Which biaxial strain in the (10-10) plane brings the mean nearest-neighbour distance of TaNbC (P3m1) to 2.183 Å within 0.001 Å? r2SCAN runs in GPAW decide it. Choice of setting is restricted to 0, +1.5, +3 and +4.5 %.

At +3 % the result is 2.168 Å.

The value is below target. One run does not show which way to go, so +4.5 % is tried next, giving 2.164 Å.

Away from the target. Switching to the other side, 0 % gives 2.191 Å.

A straight line through the last two results points to about +1.3 %. +1.5 % is the nearest setting and gives 2.183 Å.

The target of 2.183 Å is met within tolerance, so the search stops here.